Here the task is to pick, out of 8 elemental crystals, one whose net spin moment per atom is 7.370 μB, within 0.200 μB. Each candidate is run separately with LDA in VASP.

Earlier calculations give the volume per atom of every candidate, listed below.

\begin{tabular}{lrr}
\hline
candidate & structure & volume per atom (Å³) \\
\hline
Gd & hcp & 29.287 \\
Co & I4/mmm & 10.190 \\
Co & P6\_3/mmc & 10.028 \\
Co & Cmcm & 10.412 \\
Ni & I4/mmm & 10.127 \\
Ni & hcp & 10.072 \\
Co & hcp & 9.999 \\
Sm & hcp & 30.445 \\
\hline
\end{tabular}

Earlier results for elemental crystals show that those with a larger volume per atom mostly have a larger net spin moment per atom, which helps guide the choice.

The first candidate is Co (P6_3/mmc), and its net spin moment per atom comes out as 1.528 μB.

To bring the value up, Gd is next, as its volume per atom is larger (29.287 Å³). The result is 7.313 μB.

Close enough: this is the crystal that was wanted.